The mean nearest-neighbour distance of InAlN2 (Cm) depends on the biaxial strain in the (001) plane. We seek the setting that gives 1.959 Å, within 0.001 Å, using calculations with PBEsol in the unnamed plane-wave code. Runs may be carried out at -0.8, 0, +0.8 and +1.6 %, and at no other settings.

At +0.8 %, the initial run gives 1.963 Å. Because stretching a crystal usually moves its atoms apart, a result that is too high tells us on which side of the current setting to look. The next run uses -0.8 % and yields 1.952 Å. Drawing a straight line through the two most recent points, we expect the target at roughly +0.22 %. The closest setting we can use is 0 %. It gives 1.957 Å. The search ends without a suitable setting. The results for 0 % and +0.8 %, which are adjacent settings, lie on either side of 1.959 Å, yet neither is within the tolerance. Of the two, 0 % comes closest, giving 1.957 Å. Interpolating linearly between them, one would reach the target at about +0.27 %.

For reference, the table below lists every run described above, in the order in which it was made.

```
strain (%)  mean nearest-neighbour distance (Å)
0.8                                       1.963
-0.8                                      1.952
0                                         1.957
```